For TiSi (Cmmm), the aim is to find the biaxial strain in the (100) plane at which the Fermi velocity comes to 4.30 ×10⁵ m/s within 0.02 ×10⁵ m/s. Calculations with PBE, carried out in Quantum ESPRESSO 7.5, settle the matter. The crystal structures used here had been relaxed beforehand with PBEsol. The calculations, however, can be carried out only at the settings -2.4, -1.2, 0, +1.2 and +2.4 %, and the answer must therefore be sought among these values.

A first calculation at −2.4 % yields 4.64 ×10⁵ m/s. The search began at an end of the available settings, where the result proved too high. With every remaining option on the opposite side, the natural next step was 0 %, and it produced 4.47 ×10⁵ m/s.

A straight line through the last two runs reaches the target at about +2.4 %. The nearest available setting is +2.4 %, which gives 4.31 ×10⁵ m/s. With this value inside the tolerance, the search comes to an end.